Screening crystals that contain cobalt for a target density

The task is to find, among 13 crystals that contain cobalt, a crystal with a density of 7.23 g/cm³, within 0.20 g/cm³. Candidates are calculated one at a time with PBEsol in the unnamed code.

Each candidate is listed below with its mean atomic mass, which is already known.

```
candidate         mean atomic mass (u)
Mg12Co5Ni (C222)                 35.83
ZrCoSi2Ge2 (C2)                  58.60
Al10Co3PtRh (Pm)                 49.64
CoRu8 (I4/mmm)                   96.39
CoRuSi4 (P4/mmm)                 45.39
Al6CoNiRu (Imm2)                 42.29
FeCo2 (P-6m2)                    57.90
CoNi6PtSi8 (Pm)                  51.93
Fe2CoNi2 (R-3m)                  57.60
ZrCoH3 (Cmcm)                    30.64
Fe2Co3Ni3 (P4mm)                 58.07
Al3Co (P6_3/mmc)                 34.97
AlCo (R-3m)                      42.96
```

Among crystals that contain cobalt, those with a higher mean atomic mass have mostly had a higher density in earlier results, and the search uses this as a guide. Candidate 1 is CoRuSi4, and the result is 5.56 g/cm³. With the result too low, the search turns to a higher mean atomic mass. Fe2CoNi2, with 57.60 u, gives 8.94 g/cm³. A straight line through the last two results puts the target at a mean atomic mass of about 51.42 u. Of the remaining candidates, CoNi6PtSi8 comes nearest (51.93 u) and gives 7.09 g/cm³. This matches the target within the tolerance, so this crystal is the one sought.